Which of 12 films with (11-20) faces has an electron affinity of 4.855 eV, within 0.090 eV? We calculate the electron affinity with LDA in CP2K 2026.2, one candidate at a time. The crystal structures come from an earlier relaxation with PBE.

Earlier calculations give the band gap of each candidate:

```
candidate,crystal structure,film,band gap (eV)
Al2CS(11-20),R3m,10.4 Å,0.836
CdSiAs2(11-20),R3m,8.3 Å,0.331
YScAlN3(11-20),P3m1,9.6 Å,0.955
CdSnTe3(11-20),R3m,6.5 Å,0.241
SiSn(11-20),P3m1,"4.3 Å, H-capped",1.853
MgZnSe2(11-20),R3m,4.1 Å,2.657
MgSnN2(11-20),P-6m2,3.7 Å,0.285
YAlN2(11-20),R3m,6.8 Å,1.386
ScGaN2(11-20),P3m1,8.5 Å,1.723
ZnHg4S5(11-20),R3m,6.2 Å,1.035
Al4TeSeC2(11-20),–,"7 Å, Se at the surface",0.868
AlP(11-20),wurtzite,11.7 Å,1.835
```

The choice follows a trend seen in earlier results for films with (11-20) faces. Those with a larger band gap mostly have a smaller electron affinity. The first candidate is YScAlN3(11-20), with an electron affinity of 2.550 eV. The result stays under the target. The next candidate, CdSnTe3(11-20), has a smaller band gap (0.241 eV) and gives 4.999 eV. The linear estimate from the last two results is a band gap of about 0.283 eV. The nearest remaining candidate is MgSnN2(11-20), at 0.285 eV, which gives 4.864 eV. The value falls within the tolerance, which makes this the crystal the search looks for.